**Minimum direct gap of crystals that contain germanium: search for a target value**

The minimum direct gap was to come to 2.4 eV, within 0.1 eV, for one of 10 crystals that contain germanium. The candidates were calculated singly with rSCAN in VASP. Relaxation of the structures had been done with r2SCAN, ahead of the calculations listed here.

For all candidates the mean atomic mass was known in advance:

| candidate | mean atomic mass (u) |
|---|---|
| GeO2 (rutile) | 34.9 |
| HfGeO4 (C2/m) | 52.5 |
| SiGe5N8 (Pm) | 35.9 |
| Mg2Ge (antifluorite) | 40.4 |
| Si4GeSn3 (P-43m) | 67.6 |
| Si3Ge (R3m) | 39.2 |
| SiGe (Pmm2) | 50.4 |
| Si5GeSn2 (Cmm2) | 56.3 |
| HfIn4Si2GeO14 (Cm) | 45.0 |
| Si3Ge5 (R3m) | 55.9 |

Among crystals that contain germanium, earlier results had shown that the minimum direct gap was mostly smaller where the mean atomic mass was higher. The candidates were picked with this in mind.

The search began with Si5GeSn2, which gave 0.4 eV.

The result was too low. Next came Mg2Ge, with a lower mean atomic mass of 40.4 u, which gave 1.6 eV.

Since the value fell short of the target, GeO2, with its lower mean atomic mass of 34.9 u, was taken next, giving 2.4 eV.

This was the crystal that was sought, and the search stopped after three runs.